**Matching a required formation energy within crystals that contain indium**

Which of 13 crystals that contain indium has a formation energy of −1.72 eV/atom, within 0.06 eV/atom? The formation energy is calculated with MACE-MPA-0+D3(BJ) in MACE 0.3.16, one candidate at a time. The volume per atom of each candidate, known from earlier calculations, is listed below.

| candidate | structure | volume per atom (Å³) |
|---|---|---|
| AlInCu2O4 | C2/m | 12.02 |
| YSc4InN6 | C2/m | 11.92 |
| GaInSeS | P6_3mc | 26.08 |
| Al2GaIn3N6 | P3m1 | 13.16 |
| LiInBi8Te14 | P2/m | 32.56 |
| In8P7N | P3m1 | 24.15 |
| Al2GaIn2P5 | Pm | 22.42 |
| In4Sb3As | Cm | 33.20 |
| Sc2Al2InN5 | I4/mmm | 10.57 |
| Ga9In3Te2SeS9 | P31m | 24.90 |
| AlGaInP3 | C222 | 22.05 |
| Al2GaInP4 | Pmm2 | 21.55 |
| In3Sb3Te5SeS3 | Cm | 27.79 |

Within crystals that contain indium, earlier results show volume per atom and formation energy mostly rising together, a larger volume per atom with a higher formation energy. This guides the search.

Al2GaIn3N6 is calculated first and gives −0.55 eV/atom. Too high. Next is a crystal with a smaller volume per atom: YSc4InN6, at 11.92 Å³. It gives −1.69 eV/atom. YSc4InN6 meets the target with −1.69 eV/atom, after two runs.